Tuning the volume per atom of Si5Ge3 (Cm) by biaxial strain in the (100) plane

This section asks which biaxial strain in the (100) plane gives Si5Ge3 (Cm) a volume per atom of 22.16 Å³, within 0.07 Å³, and answers it with Tersoff calculations in LAMMPS 22 Jul 2025. Calculations can be done at -1.5, 0, +1.5 and +3 % and at no other setting.

The first value, obtained at -1.5 %, is 21.69 Å³.

It is known that stretching a crystal usually gives it more volume. With the current value too low, the search continues at +1.5 %, which yields 22.58 Å³.

A linear estimate from the last two runs puts the target at about +0.1 %. The nearest available setting, 0 %, gives 22.13 Å³.

This is within the tolerance, and the search ends.